The question here is at which thickness of a film with (11-20) faces the band gap of Zn2TeSe (P3m1) reaches 2.126 eV, within 0.050 eV, and we answer it with PBEsol calculations in Quantum ESPRESSO 7.5. Only the settings 4.1, 6.2, 8.3 and 10.3 Å are available for runs, so the search is limited to these.

The search begins at 10.3 Å, where the value is 1.640 eV. The first run used the setting at the very end of the range, and its result came out too low. That leaves only the settings on one side of it, so the next run used 8.3 Å, which gave 1.934 eV.

The direction is right but the step was too small. Going further to 6.2 Å gives 2.120 eV. With that, the result sits within the tolerance of the target, and the search closes after three runs.